The goal is to find the share of P replaced by Si that brings the distance to the site's neighbours of AlGaIn2P4 (Pm) to 2.46 Å, with a tolerance of 0.01 Å. Each run is a PBEsol calculation in the unnamed code. The settings you can choose from are 0, 6.25, 12.5 and 25 %, and nothing in between can be run.

Starting at 6.25 %, we obtain 2.48 Å. The result is too high, but a single run cannot tell us which way to move. A second run at 12.5 % gives 2.49 Å. The direction was wrong. A run on the other side, at 0 %, gives 2.46 Å. That is close enough to the target of 2.46 Å, and we stop after three runs.